**Strain along [0001] under uniaxial stress and the volume per atom of Al2InAs3 (P3m1)**

Using SevenNet-l3i5 in SevenNet, I searched for the strain along [0001] under uniaxial stress at which Al2InAs3 (P3m1) has a volume per atom of 25.82 Å³, within 0.02 Å³. Only the settings 0, +0.8, +1.6 and +2.4 % are open to calculation here.

At +0.8 %, the first run gives 25.72 Å³. The current value is too low. From physics, stretching a crystal usually gives it more volume. The next setting is therefore +2.4 %, and there the value is 25.93 Å³. A straight line through the last two runs reaches the target at about +1.56 %. The nearest setting available is +1.6 %, which gives 25.82 Å³. The result meets the target of 25.82 Å³ within the tolerance, so the search ends after three runs.